Out of 14 crystals with the zinc-blende structure, we want the one with a bulk modulus of 68.0 GPa, give or take 5.0 GPa. Each candidate gets its own AFQMC run in the unnamed code with VASP 6.6.1. The table below shows the mean nearest-neighbour distance for each candidate. We have these from earlier calculations.

| candidate | mean nearest-neighbour distance (Å) |
|---|---|
| GaSb | 2.633 |
| PbTe | 3.128 |
| MgO | 1.980 |
| BP | 1.962 |
| InP | 2.540 |
| BAs | 2.069 |
| GaAs | 2.448 |
| CdSe | 2.633 |
| MgSe | 2.567 |
| CdTe | 2.815 |
| MgTe | 2.788 |
| MgS | 2.446 |
| SnC | 2.177 |
| BeO | 1.652 |

For crystals with the zinc-blende structure, a larger mean nearest-neighbour distance mostly goes with a lower bulk modulus. That is what earlier results show. So it guides our choice.

1. Let's begin with BP. We get 169.6 GPa.
2. Above target. Next is GaSb, whose mean nearest-neighbour distance is larger, at 2.633 Å. We get 71.2 GPa.

So the answer is GaSb, with 71.2 GPa. We needed two runs to get there.